## A target maximum zone-centre phonon frequency without LO shift among crystals that contain lead

Among 16 crystals that contain lead, we look for one with a maximum zone-centre phonon frequency without LO shift of 322 cm⁻¹, to within 30 cm⁻¹. Candidates are calculated one after another with r2SCAN in the unnamed code. Earlier calculations give the mean nearest-neighbour distance for each candidate, as listed below.

```
candidate            mean nearest-neighbour distance (Å)
HfTi2Pb3O9 (Cm)                                     2.01
MgPb2TeO6 (Fm-3m)                                   2.12
TiZn2PbO6 (R3)                                      1.96
La5Pb3Br (P6_3/mcm)                                 3.30
LiPbAs (P4_2/mmc)                                   2.63
MgCdPb2Sb4 (I-4)                                    2.85
ZrGePb2O6 (Amm2)                                    1.97
Pb6TeSe5 (P-6m2)                                    3.03
WPb2O5 (C2/m)                                       1.98
BaZr2PbO6 (Pmm2)                                    2.19
Pb4Bi2O (I4/mmm)                                    2.78
PbZrO3 (R3m)                                        2.11
Sn5PbSe6 (C2/m)                                     2.99
SiSn2Pb (P2_1/m)                                    2.64
Sn2Pb3Se5 (R-3m)                                    3.05
ZnPbP2 (I-42d)                                      2.44
```

For crystals that contain lead, earlier results indicate that the maximum zone-centre phonon frequency without LO shift is mostly lower where the mean nearest-neighbour distance is larger. The choice of candidates follows this trend. We start with ZrGePb2O6. The result is 752 cm⁻¹. Too high. Next is a crystal with a larger mean nearest-neighbour distance, namely LiPbAs (2.63 Å), which gives 530 cm⁻¹. The linear estimate from the last two results is a mean nearest-neighbour distance of about 3.25 Å. The closest remaining candidate is La5Pb3Br, at 3.30 Å, which gives 161 cm⁻¹. Fitting a straight line to the last two results gives a mean nearest-neighbour distance of roughly 3.01 Å. Of those left, Sn5PbSe6 (2.99 Å) is nearest, and its value is 144 cm⁻¹. Against expectation, Sn5PbSe6 moved the result away from the target. The mean nearest-neighbour distance alone does not determine the outcome. The search goes on. Since the value is below the target, we move to a smaller mean nearest-neighbour distance and take SiSn2Pb, whose mean nearest-neighbour distance is 2.64 Å. The result is 327 cm⁻¹. This crystal meets the target 322 cm⁻¹ within the tolerance, so it is the one sought. The search ends after five runs.